Among 14 crystals of three elements, one with a density of 3.228 g/cm³ to within 0.200 g/cm³ is sought. Each candidate in turn is calculated with SevenNet-0 in SevenNet.

For all candidates, the mean atomic mass is known beforehand. It is listed below.

| candidate | structure | mean atomic mass (u) |
|---|---|---|
| HfVO4 | R-3m | 49 |
| Li8I7Cl | Fm-3m | 61 |
| CsCuF2 | R-3m | 59 |
| Sc3BN4 | P3m1 | 25 |
| Pb4SeS3 | Pm-3m | 125 |
| AlInS3 | R3c | 48 |
| CaTiO3 | I4/mcm | 27 |
| SrCaF4 | P4/mmm | 34 |
| SiGe8Sn | Cm | 73 |
| YInN2 | I4/mmm | 58 |
| Al5BAs6 | Pmm2 | 50 |
| CdGeP2 | I-42d | 62 |
| CuAg2Sn | P2_1/m | 99 |
| Si3Ge4Sn | Amm2 | 62 |

Earlier results for crystals of three elements show that those with a higher mean atomic mass mostly have a higher density. This relation guides the choice among the candidates.

First, CdGeP2 is calculated. Its density comes out as 4.421 g/cm³.

Too high a result calls for a lower mean atomic mass. The choice falls on AlInS3, whose mean atomic mass is 48 u, and it gives 3.985 g/cm³.

To bring the value down, a crystal with a lower mean atomic mass is needed. SrCaF4, with 34 u, gives 3.660 g/cm³.

The result is too high. The next candidate therefore has a lower mean atomic mass: CaTiO3, at 27 u, which gives 3.928 g/cm³.

The result for CaTiO3 moved away from the target, against the rule of thumb, so the mean atomic mass is not all that counts. The search goes on. To bring the value down, a crystal with a lower mean atomic mass is needed. Sc3BN4, with 25 u, gives 3.290 g/cm³.

It is thus the crystal that was looked for.